Searching films that contain carbon for a wanted electron affinity

We looked for a crystal among 14 films that contain carbon whose electron affinity is 2.6 eV, with a tolerance of 0.1 eV. Each candidate was calculated in turn with r2SCAN in GPAW 26.7.0.

Here are the band gaps of all the candidates, as found in earlier calculations.

| candidate | crystal structure | film | band gap (eV) |
|---|---|---|---|
| LiC(100) | Immm | 7.3 Å | 3.86 |
| Al4CO4(010) | Cmc2_1 | 8.6 Å | 0.90 |
| K2PtC2(11-20) | P-3m1 | 7.6 Å | 0.47 |
| Ba2Li2CS(11-20) | P-6m2 | 6.2 Å | 0.36 |
| Na2PdC2(11-20) | P-3m1 | 8.9 Å | 0.85 |
| GeSiC2(100) | P-4m2 | 11.0 Å, H-capped | 2.22 |
| CaC2(001) | I4/mmm | 9.5 Å | 2.13 |
| Rb2CO3(10-11) | P6_3/mcm | 4.1 Å | 3.34 |
| CaCd2C3N6(010) | C2/m | 5.3 Å | 2.72 |
| BaCSNCl(010) | P2_1/m | 7.0 Å | 4.29 |
| CdSiTeC(11-20) | R3m | 3.9 Å | 1.62 |
| SnC(110) | zinc blende | 5.3 Å, H-capped | 2.59 |
| CsCN(010) | Amm2 | 8.6 Å | 5.00 |
| SiGe2C(11-20) | P3m1 | 3.5 Å | 0.16 |

Our choice was guided by earlier results for films that contain carbon, where those with a larger band gap mostly have a smaller electron affinity.

The first candidate is SnC(110), and its electron affinity comes out as 2.2 eV.

The result is too low. GeSiC2(100), with a band gap of 2.22 eV, is a candidate with a smaller band gap, and it gives 2.6 eV.

This crystal fits the target of 2.6 eV, and the search ends after two runs.